The question for this entry: at which pressure does the lattice parameter c of Hf3TiO8 (Pmmm) reach 6.96 Å, within 0.01 Å? We answer it with PBEsol calculations in VASP. Runs are possible only at 0, 1.5, 3 and 4.5 GPa.

At 1.5 GPa the result is 6.99 Å.

The value so far is too high. Since pressure usually shortens the lattice parameters, the next setting to try is 4.5 GPa, which gives 6.96 Å.

The result lies within the tolerance, and we stop the search at this point.